Using PBE in the unnamed plane-wave code, we calculate the shear modulus of 10 crystals that contain tin one after the other until one of them comes within 0.90 GPa of 33.56 GPa.

For each candidate, the mean nearest-neighbour distance from earlier calculations is listed here.

```
candidate    structure  mean nearest-neighbour distance (Å)
Si3Sn2            Imm2                               2.5357
KSn2BiO6          C2/m                               2.1060
Ge11Sn            P3m1                               2.5155
Ge3SnTe2Se2         Pm                               2.7622
Fe3Sn            Fm-3m                               2.6064
SrCaSn2O6         Pmm2                               2.1562
Sn2SeS3           R-3m                               2.6287
SiGe4Sn3         P-43m                               2.5550
Cu3PtSn4          P2/m                               2.6643
Mg3SnO           Pm-3m                               2.3778
```

In crystals that contain tin, as earlier results show, the shear modulus mostly decreases as the mean nearest-neighbour distance becomes larger. This served as our guide in the search. The first candidate is Mg3SnO, and its shear modulus comes out as 44.84 GPa. Too high, so we move to a larger mean nearest-neighbour distance. The candidate SiGe4Sn3 has 2.5550 Å and gives 33.16 GPa. This is within the tolerance of the target value, so this crystal is the one we wanted and no further candidates need to be checked.